### Target in-plane stress of SrTe (rock salt): scan over biaxial strain in the (001) plane

We searched for the biaxial strain in the (001) plane that brought the in-plane stress of SrTe (rock salt) to −0.7 GPa, within 0.1 GPa, using MACE-MPA-0 calculations in MACE. Only the settings -1.6, -0.8, +0.8 and +1.6 % were accessible to the calculations.

At +1.6 %, the first calculation gave 1.3 GPa.

Because more stretching needs more tensile stress, a value that was too high pointed towards +0.8 %. The run at +0.8 % gave 0.7 GPa.

A linear estimate from the last two runs put the target at about −1.07 %, so we ran at −0.8 %, the closest setting available. It gave −0.7 GPa.

That result was close enough to −0.7 GPa, so the search stopped after three runs.